For Cs2CdCl4 (I4/mmm), the share of Cl replaced by F is sought at which a density of 4.883 g/cm³ is obtained, with a tolerance of 0.070 g/cm³. All runs were carried out with SevenNet-l3i5 in SevenNet. Runs are possible at 0, 25, 50, 75 and 100 % only, and no other settings were considered.

The search is started at 50 %, which yields 3.743 g/cm³. As the value is too low and one run gives no indication of the direction to take, the calculation is repeated at 75 %, yielding 4.234 g/cm³. The target has not yet been reached in the direction taken, and the search is continued at 100 %, where 4.840 g/cm³ is obtained. This result meets the target within the tolerance. The search was accordingly concluded, three runs having been made in all.